Among 12 crystals of space group Pm, a crystal is sought whose band gap equals 1.2 eV to within 0.1 eV. Candidates are calculated one after the other with LDA in GPAW 26.7.0. Prior to these calculations, all structures were relaxed with r2SCAN.

Prior to the search, the mean atomic mass of each candidate is known. These values are given below.

| candidate | mean atomic mass (u) |
|---|---|
| TiTaWN3 | 75.8 |
| Co2NiPtSi4 | 60.5 |
| InBSbAs | 80.6 |
| Al3Ga2InN6 | 34.9 |
| Mg3Cd3Te4S2 | 82.1 |
| WMoSn2O10 | 48.4 |
| Ti2TaNbSi8 | 49.5 |
| ZnCd3Te4 | 114.1 |
| Al3Ga2InAs6 | 65.4 |
| Al3Ga2InP6 | 43.4 |
| Ni3Au3Sn2 | 125.6 |
| ZrHfTi2O8 | 41.1 |

In earlier results for crystals of space group Pm, the mean atomic mass and the band gap mostly move in opposite directions: a higher mean atomic mass goes with a smaller band gap. This is used to select candidates.

For TiTaWN3, the first candidate, the calculated band gap is 0.0 eV. The result lies below the target. Moving to a lower mean atomic mass, the next candidate is ZrHfTi2O8, at 41.1 u, and it gives 3.0 eV. A straight line through the last two results puts the target at a mean atomic mass of about 61.9 u. Of the remaining candidates, Co2NiPtSi4 comes nearest (60.5 u), and it gives 0.0 eV. A straight line through the last two results puts the target at a mean atomic mass of about 52.7 u. Ti2TaNbSi8 comes nearest among those left, at 49.5 u. It gives 0.0 eV. As the value falls short of the target, the next candidate is chosen with a lower mean atomic mass. This is Al3Ga2InP6 (43.4 u), which yields 1.4 eV. A straight line through the last two results puts the target at a mean atomic mass of about 44.3 u. Of those left, WMoSn2O10 comes nearest (48.4 u), and it gives 1.2 eV. This crystal is the one looked for, and no further candidates need to be examined.